The aim is to identify, among 14 crystals of space group Amm2, a crystal whose transverse speed of sound is 4.07 km/s within 0.10 km/s. Calculations with PBEsol in VASP are performed on one candidate at a time. The table below gives the mean atomic mass, known in advance, for every candidate.

```
candidate   mean atomic mass (u)
ScNbPb2O6                   64.8
AlGa2InSb4                  96.0
V3CN2                       32.1
K2TaBiO6                    56.4
GaB3Sb4                     73.6
RbNbO3                      45.3
AlGaB2N4                    21.8
Si5Ge3                      44.8
Al2B2AsP3                   30.4
Cd4SeS3                     78.1
La2AlSi                     83.2
GaIn3Sb2P2                  90.0
TiTaAl4                     56.1
Si5Ge2Sn                    50.5
```

Among crystals of space group Amm2, previous calculations indicate that a higher mean atomic mass generally accompanies a lower transverse speed of sound. The search is directed accordingly.

For V3CN2, the first candidate, the transverse speed of sound is found to be 5.22 km/s. Since the value exceeds the target, the search turns to a crystal with a higher mean atomic mass, namely Si5Ge2Sn (50.5 u). The result is 3.58 km/s. A linear estimate from the last two results puts the target near a mean atomic mass of 45.0 u. Of the candidates still available, Si5Ge3, at 44.8 u, is closest, and its calculation yields 4.04 km/s. The value lies within the tolerance of the target, and the crystal sought has been identified after three runs.